The task is to find which of 11 films that contain strontium has an ionisation energy of 4.93 eV, within 0.10 eV. The ionisation energy is calculated for one candidate at a time, with PBE in GPAW.

The following table gives the band gap of each candidate. The values come from earlier calculations.

```
candidate           crystal structure                    film  band gap (eV)
Sr2ZrHfO6(001)                 P2_1/c                   8.8 Å           3.56
Sr3Ca6BiSb2P3(110)                  –  9 Å, Sb at the surface           0.34
SrCaSi(100)                      Pnma                   8.1 Å           0.18
NaSrP(10-10)                    P-62m                  13.3 Å           0.57
SrZnPF(100)                    P4/nmm                   6.1 Å           0.76
Sr2HfSnO6(100)                   I4/m                  11.5 Å           2.67
Sr4Bi2O(100)                   I4/mmm                  10.1 Å           0.16
SrS(110)                    rock salt                   8.6 Å           2.22
SrF2(111)                    fluorite                  16.9 Å           6.33
SrPbTe2(11-20)                   R-3m                   4.7 Å           2.17
SrTe2(001)                       Pa-3                   4.0 Å           1.42
```

Among films that contain strontium, a larger band gap mostly goes with a higher ionisation energy. The search uses this to pick candidates. The first candidate is NaSrP(10-10). Its ionisation energy comes out as 2.69 eV. The value is below the target. The next candidate should have a larger band gap. Sr2ZrHfO6(001) has 3.56 eV, and it gives 5.73 eV. The straight line through the last two results points to a band gap of about 2.77 eV. The next candidate is Sr2HfSnO6(100), at 2.67 eV. Its value is 6.00 eV. Sr2HfSnO6(100) does not follow the rule of thumb. Its result lies further from the target. Clearly the band gap is not the whole story, and the search continues. Since the result is above the target, the next candidate should have a smaller band gap. We pick SrTe2(001) (1.42 eV), which gives 4.53 eV. A straight line through the last two results puts the target at a band gap of about 1.76 eV. Among the remaining candidates, SrPbTe2(11-20) comes nearest, at 2.17 eV. It gives 4.86 eV. This value is close enough to the target. No further crystal is checked.